Calculations with PBE in VASP are used to find the share of Ce replaced by Hf that brings the mean nearest-neighbour distance of CeO2 (fluorite) to 2.20 Å within 0.01 Å. Only the following settings can be evaluated: 0, 25, 50, 75 and 100 %.

An initial run is made at 75 % and gives 2.22 Å.

The value is too high, and one run alone does not indicate the direction of change. A second run at 50 % gives 2.25 Å.

Drawing a straight line through the two most recent results gives an estimate of about 92 %. At 100 %, the nearest setting available, the value is 2.20 Å.

The result agrees with the target of 2.20 Å within the tolerance, so no further runs are needed.